**Finding the pressure that gives Al2CO (P-6m2) a target mean nearest-neighbour distance**

We want the mean nearest-neighbour distance of Al2CO (P-6m2) to come to 1.952 Å, give or take 0.002 Å, and we look for the pressure that does this. Each run is a SevenNet-0+D3(BJ) calculation in SevenNet. Keep in mind that runs are possible only at 0, 3, 6 and 9 GPa.

The first run, at 0 GPa, gives 1.985 Å. The value so far is too high. Since pressure usually brings the atoms closer together, the next run uses 6 GPa, which gives 1.961 Å. The linear estimate from the two latest results is about 8.3 GPa. The closest setting to that is 9 GPa, which gives 1.951 Å. With this, we are within the tolerance of the target, and no further runs are needed.

For reference, all of these runs are collected here in the order they were carried out.

| pressure (GPa) | mean nearest-neighbour distance (Å) |
|---|---|
| 0 | 1.985 |
| 6 | 1.961 |
| 9 | 1.951 |